Minimum optical phonon frequency of NiSi2 (fluorite) as a function of shear strain between [001] and [110]

This entry tracks a search over shear strain between [001] and [110] for NiSi2 (fluorite). The target is a minimum optical phonon frequency of 295.64 cm⁻¹ within 0.60 cm⁻¹, and each run uses PBE in VASP. We can run at 0, +0.75, +1.5 and +2.25 %, with nothing in between.

The search starts at 0 %, which gives 297.38 cm⁻¹. With the starting run at the edge of the range and its value too high, all remaining candidates lie on one side. Result for +1.5 %: 291.05 cm⁻¹. Fitting a straight line to the last pair of runs points to about +0.41 %. At +0.75 %, the nearest setting on offer, the result is 294.25 cm⁻¹. Between the neighbouring settings 0 % and +0.75 % the result passes 295.64 cm⁻¹, but neither run lands within tolerance. Best available is +0.75 % (294.25 cm⁻¹). Interpolating linearly gives about +0.42 %.